To find the pressure at which the lattice parameter c of CrMo3CN3 (Pm) comes to 5.628 Å within 0.001 Å, we ran PBE calculations in VASP. Runs were only possible at 0, 1.5, 3 and 6 GPa.

The first run, at 0 GPa, gave 5.635 Å. Because pressure usually shortens the lattice parameters and the last result was too high, the next setting followed directly: 3 GPa. Its run gave 5.620 Å. Following a straight line through the last two points, the target should be reached near 1.4 GPa. We used 1.5 GPa, the nearest available setting, and obtained 5.628 Å. It lay within the tolerance, and the search stopped there.

The table below lists every run in the order it was carried out.

```json
[
  {"pressure (GPa)": 0, "c (Å)": 5.635},
  {"pressure (GPa)": 3, "c (Å)": 5.620},
  {"pressure (GPa)": 1.5, "c (Å)": 5.628}
]
```